The question was which of 8 crystals of space group P-6m2 has a degree of spin polarisation near the Fermi level of 21 %, within 3 %. I calculated the degree of spin polarisation near the Fermi level one candidate at a time with vdW-DF-cx in SIESTA 5.4.2. For each candidate, the volume per atom is known from previous calculations:

\begin{tabular}{lr}
\hline
candidate & volume per atom (Å³) \\
\hline
ZnFeO2 & 11.405 \\
ReMoSe4 & 19.962 \\
ReMoTe4 & 24.952 \\
ZnCoO2 & 11.095 \\
MnZnO2 & 11.972 \\
CoW6Mo & 15.361 \\
ReWTe4 & 24.945 \\
InCo2Sb & 16.962 \\
\hline
\end{tabular}

The guide here was a trend from earlier results for crystals of space group P-6m2, in which a larger volume per atom mostly comes with a lower degree of spin polarisation near the Fermi level.

First up was ZnFeO2, with a result of 96 %. Since the result was too high, I moved to a crystal with a larger volume per atom, ReWTe4 (24.945 Å³), and got 22 %. That matches the target of 21 %, so the search among the crystals ended here after two runs.